Calculations with HSE06, carried out in the unnamed code, were used to determine the strain along [001] under uniaxial stress at which the volume per atom of In2Co (Fddd) equals 18.082 Å³ within 0.020 Å³. The search is restricted to the computed settings, namely -1.5, -0.75, 0, +0.75 and +1.5 %.

The first run, at 0 %, gives 17.913 Å³. As stretching a crystal usually gives it more volume, and the value obtained so far was too low, the search continued with +0.75 %. The result was 17.992 Å³. A straight line through the last two runs reaches the target at about +1.60 %. The nearest available setting is +1.5 %, which gives 18.073 Å³. The search therefore ends, having required three runs in total.